The goal is an effective electron mass of 0.448 mₑ for NbPb2BiO6 (Pmm2), give or take 0.004 mₑ. The question is what pressure gets there. We use PBEsol calculations in CP2K to find out. The structures themselves were not relaxed here. That was done before, with r2SCAN+rVV10. Runs were possible at a fixed set of settings only. These were 0, 2, 4 and 6 GPa.

The first run is at 0 GPa. It gives 0.530 mₑ. A value that is too high at an end of the range leaves just one direction to go. So the search moves to 2 GPa. This run gives 0.497 mₑ. Right direction, too small a step. At 4 GPa, further on, the result is 0.468 mₑ. A linear estimate from the last two results points to about 5.4 GPa. We run the closest setting, 6 GPa, and get 0.449 mₑ. The target is reached, and the search ends after four runs.